Calculations with SevenNet-0 in SevenNet are used to search 10 crystals of space group P6_3/mmc for one with an elastic constant C13 of 194 GPa, within 7 GPa. Only one candidate is calculated at a time. Earlier calculations give the volume per atom of the candidates, which is tabulated below.

| candidate | volume per atom (Å³) |
|---|---|
| Na2Se | 23.45 |
| VMo2N | 12.47 |
| Na2Te | 28.30 |
| Ag2AuSn3 | 23.80 |
| Pb3BPO3 | 18.60 |
| TiNi2Sb | 14.95 |
| TiMo2N | 13.14 |
| Ti2Mo2SiC3 | 11.76 |
| Na2S | 20.72 |
| BaZrS3 | 26.01 |

For crystals of space group P6_3/mmc, earlier results indicate that the elastic constant C13 is mostly lower where the volume per atom is larger. This trend is used in choosing the next candidate. A first calculation is made for Na2Te, giving 10 GPa. A value below the target calls for a crystal with a smaller volume per atom. The choice falls on TiNi2Sb (14.95 Å³), which yields 112 GPa. Since the result falls short of the target, the next candidate should have a smaller volume per atom. Ti2Mo2SiC3 is chosen (11.76 Å³), and 191 GPa is obtained. The search is concluded here, as this crystal gives the required value.